The question was which of these 11 crystals that contain niobium has a Debye temperature of 526 K, give or take 10 K. I ran the candidates one by one with PBEsol in VASP.

The mean atomic mass is already known for every candidate. Here it is:

```
candidate  structure  mean atomic mass (u)
Nb2Al3Ni    P6_3/mmc                    54
NbAlPtRu        P4mm                   104
TaNbAs4           Cm                    96
TaNbP2          Pmm2                    84
NbMo          P2_1/m                    94
Nb4Al2CN       P-3m1                    56
NaNbO3           R-3                    33
TiNb2N3       I4/mmm                    46
NbV           P4/nmm                    72
NbRe2      CdI2 type                   155
Ti2NbB6         R-3m                    28
```

For crystals that contain niobium, earlier results show a clear trend. A higher mean atomic mass usually means a lower Debye temperature. So I picked candidates with that in mind.

I started with NbRe2, which gave 375 K. Too low. Next was NbAlPtRu, with a lower mean atomic mass of 104 u. The result was 375 K. The result was below the target. So I went to a lower mean atomic mass and chose NbV (72 u). That gave 256 K. NbV went the wrong way, despite the rule of thumb. Mean atomic mass clearly isn't the whole story. The search continued. To bring the result up, Ti2NbB6 was tried, having a lower mean atomic mass of 28 u. It gives 1092 K. A straight line through the last two results puts the target at a mean atomic mass of about 58 u. Of those left, Nb4Al2CN comes nearest, at 56 u. It gave 530 K. That matches 526 K within the tolerance. This is the one. It took five runs.